In this exercise, the share of Os replaced by Be is varied until the lattice parameter a of Ti2MnOs (Heusler) lies within 0.0080 Å of 5.9750 Å. The lattice parameter a is calculated with PBE in the unnamed plane-wave code. Keep in mind that calculations are possible at 0, 25, 50, 75 and 100 % only.

We start at 50 % and obtain 6.0195 Å.

This is too high, and a single run does not show which way to go, so a second run is made at 100 %. It gives 5.9327 Å.

The last two runs, joined by a straight line, point to about 76 %. At 75 %, the nearest setting available, the result is 5.9795 Å.

That is close enough to 5.9750 Å to lie within the tolerance, so the search stops after three runs.